The biaxial strain in the (111) plane giving a density of 4.937 g/cm³ ± 0.008 g/cm³ for SrTiO3 (cubic perovskite) is sought. Runs are made with rigid-ion Morse in LAMMPS. Calculations can be carried out at -0.75, 0, +0.75 and +1.5 % and at no other settings.

Starting at 0 %, a value of 5.048 g/cm³ is found. Because stretching a crystal usually lowers its density, and the value obtained so far is too high, the search was moved to +1.5 %. This run gave 4.936 g/cm³. At +1.5 %, 4.936 g/cm³ lies within the tolerance. The search ends after two runs.